Our goal was a volume per atom of 19.101 Å³, within 0.020 Å³, for CuCl (zinc blende). The question was which biaxial strain in the (110) plane gave this, and we found out by calculation with PBE+D3(BJ) in GPAW 26.7.0. We restricted ourselves to -1.5, -0.75, 0, +0.75 and +1.5 %, because no calculations could be carried out at any other setting.

Our first run was at 0 %. It gave 19.186 Å³. We were too high at this stage. Since stretching a crystal usually gives it more volume, we moved to -1.5 %, on the side that should correct this. That run gave 19.005 Å³. The last two runs defined a straight line, which met the target at about -0.70 %. We chose -0.75 % as the nearest setting, and it gave 19.101 Å³. Since this was close enough to the target of 19.101 Å³, no further runs were needed.